Calculations with PBE in Quantum ESPRESSO are run on one candidate at a time to find which of 13 crystals that contain ruthenium has a degree of spin polarisation near the Fermi level of 100.9 %, within 4.0 %. The table below shows the mean nearest-neighbour distance of every candidate, as known from earlier calculations.

```
candidate  structure  mean nearest-neighbour distance (Å)
CoAgRu2         Pmmm                                2.527
HgRu3C         Pm-3m                                2.220
Cu2Ru3         P-3m1                                2.438
MnAlRu6       P4/mmm                                2.651
CoNiRu2        P-6m2                                2.547
CoNiRu          P3m1                                2.525
BaRu2PbO6      I-42m                                2.150
Ca2TiRuO6       I4/m                                2.057
SrRu2PbO6      Fm-3m                                2.153
Co3Ni2Ru       P-3m1                                2.499
CoRu2Mo        P-6m2                                2.613
Ti2FeRuO6         R3                                1.955
NbRuPb2O6       I4/m                                2.146
```

Among crystals that contain ruthenium, earlier results indicate that a larger mean nearest-neighbour distance mostly goes with a lower degree of spin polarisation near the Fermi level, so the search was steered by the mean nearest-neighbour distance of each candidate.

The search starts with CoNiRu2, whose degree of spin polarisation near the Fermi level comes out at 12.6 %.

The value falls short, so Ti2FeRuO6 is calculated next, as its mean nearest-neighbour distance of 1.955 Å is smaller. This gives 99.3 %.

This crystal is the one that was looked for, and the search stopped here.